Density of crystals that contain silver: search for a set value

Target: a density of 4.668 g/cm³ within 0.300 g/cm³. Candidates: 9 crystals that contain silver. Calculations: r2SCAN, the unnamed code, one at a time. Already available for all candidates is the mean atomic mass:

```
candidate	mean atomic mass (u)
AgPtMo6 (Pm-3)	110
Cs2AlAgCl6 (Fm-3m)	61
Cs2AgPBr6 (P4/mmm)	88
ZnGaAgSe3 (Cm)	80
GaAgSn (R3m)	99
InAg2Sn (P4/mmm)	112
AgPt (P4/nmm)	151
Zn3Ag3Si2 (Pmm2)	72
CuAgGe2P2S2 (Pm)	55
```

For crystals that contain silver, earlier results indicate that mean atomic mass and density mostly rise together: a higher mean atomic mass usually means a higher density. The next candidate is picked on this basis.

First candidate: AgPtMo6, with a density of 11.677 g/cm³. The result exceeds the target. Next: CuAgGe2P2S2, whose mean atomic mass is lower (55 u). Result: 4.564 g/cm³. This meets the target of 4.668 g/cm³, so the search ends with this crystal.